## Finding a target formation energy among crystals of space group F-43m

Among 15 crystals of space group F-43m, which one comes to a formation energy of -2.0579 eV/atom, within 0.0900 eV/atom? To find out, PBEsol calculations are run in VASP, one crystal at a time.

The table below collects the mean nearest-neighbour distance for every candidate, as found in earlier calculations.

| candidate | mean nearest-neighbour distance (Å) |
|---|---|
| CaZrHfPbO6 | 2.216 |
| TaVCo4 | 2.436 |
| SrSeO4 | 1.896 |
| TiCu4Mo | 2.519 |
| Li2AgSb | 2.834 |
| TiCO4 | 1.445 |
| Be5Pd | 2.224 |
| YScFe4 | 2.605 |
| Ni2CuAg | 2.512 |
| Zn2HgPb | 3.029 |
| InAu4Sb | 2.925 |
| AlGaRu4O8 | 1.903 |
| TiAlCuPt | 2.636 |
| HfCo4Mo | 2.480 |
| LiCuRhBi | 2.731 |

Among crystals of space group F-43m, a larger mean nearest-neighbour distance has mostly gone with a higher formation energy in earlier results. The search uses this to pick candidates.

1. For AlGaRu4O8, the first candidate, the result is -1.1445 eV/atom.
2. Above the target. Next is TiCO4, with a mean nearest-neighbour distance of 1.445 Å, which is smaller. The calculation gives -2.0561 eV/atom.

This crystal is the one that was looked for, so the search stops here.